Finding the thickness of a film with (11-20) faces that gives GaInP2 (P3m1) a target mean nearest-neighbour distance

Using PET-MAD-S 1.6 in UPET, we looked for the thickness of a film with (11-20) faces at which the mean nearest-neighbour distance of GaInP2 (P3m1) equals 2.3807 Å to within 0.0004 Å. Only the settings 4, 6, 8 and 10 Å are available for runs, so the search is limited to these.

Starting from 8 Å, the result is 2.3820 Å. The value is too high, and one run cannot show which direction helps, so we add a run at 10 Å, giving 2.3895 Å.

That moved away from the target, so we turn around and try 6 Å, which yields 2.3809 Å. The result is within the tolerance, which completes the search after three runs.